Matching a target maximum zone-centre phonon frequency without LO shift within crystals of space group R-3m

One at a time, candidates from 11 crystals of space group R-3m are calculated with EAM in LAMMPS, until one shows a maximum zone-centre phonon frequency without LO shift of 305.41 cm⁻¹ within 6.00 cm⁻¹.

Earlier calculations provide the mean nearest-neighbour distance for all candidates, shown in the table.

| candidate | mean nearest-neighbour distance (Å) |
|---|---|
| TaW3 | 2.76 |
| FeNi2Pt2 | 2.54 |
| AuPt | 2.86 |
| FeCo2Ni4 | 2.50 |
| AgPt | 2.74 |
| Au3Pt2 | 2.81 |
| Zr2FeNi3 | 2.57 |
| Zr2FePd3 | 2.75 |
| CuPt | 2.62 |
| Co3Pd2 | 2.58 |
| Fe4Pd | 2.47 |

In earlier results for crystals of space group R-3m, mean nearest-neighbour distance and maximum zone-centre phonon frequency without LO shift have mostly moved in opposite directions, a larger mean nearest-neighbour distance going with a lower maximum zone-centre phonon frequency without LO shift. This helps decide which candidate to try.

The search starts with Au3Pt2, whose maximum zone-centre phonon frequency without LO shift comes out as 153.49 cm⁻¹. Since the value is too low, the search turns to a smaller mean nearest-neighbour distance, choosing FeNi2Pt2 (2.54 Å). It gives 284.02 cm⁻¹. Joining the last two results with a straight line points to a mean nearest-neighbour distance of roughly 2.50 Å. Of those left, FeCo2Ni4, at 2.50 Å, is nearest. It gives 309.87 cm⁻¹. This is the crystal the search was looking for, found after three runs.